Finding the biaxial strain in the (0001) plane at which GaSbP6 (R3m) reaches a given in-plane stress

In this exercise, the biaxial strain in the (0001) plane is varied until the in-plane stress of GaSbP6 (R3m) equals 1.138 GPa within 0.200 GPa. The values are calculated with PET-OMAD-S using UPET. Only the settings -2, -1, +1 and +2 % may be used for runs. Intermediate values are not accessible.

The calculation at -2 %, our starting point, gives -2.539 GPa.

We know from physics that more stretching needs more tensile stress. With the present value too low, the appropriate next setting is +1 %, and the calculation there gives 1.171 GPa.

This lies within the tolerance of the target, and the search ends here after two runs.

An interpolation between the runs places the exact value 1.138 GPa at roughly +0.97 %.